We look for the share of Ga replaced by Sc that gives Ga3InO6 (R3) a formation energy of -2.26 eV/atom, within 0.06 eV/atom. Each run is a PBEsol calculation in the unnamed code. Runs were possible at a fixed set of settings only. These were 0, 33.3, 66.7 and 100 %.

At 100 %, the calculation gives -3.10 eV/atom. The search began at an extreme setting. The result came out too low. Only settings on one side can raise it, so 33.3 % is next. The new value is -2.24 eV/atom. The value is within the tolerance. No further runs are needed. To hit -2.26 eV/atom exactly, the setting would be roughly 34.9 %, judging by interpolation between the runs.